Calculations with r2SCAN in the unnamed code are used to answer one question: at which share of C replaced by B does Si3C (R3m) reach a lattice parameter c of 17.6387 Å, within 0.0090 Å? The choice is restricted. Runs are possible at 0, 6.25, 11.11 and 25 %, and not at values in between.

At 6.25 %, the starting point, the value comes out as 17.5952 Å.

That is too low. One run does not show which way to go, so a second run follows at 25 %. It gives 17.7743 Å.

A straight line through the last two runs reaches the target at about 10.8 %. The nearest available setting is 11.11 %, which gives 17.6368 Å.

That is close enough to 17.6387 Å, and we can stop here.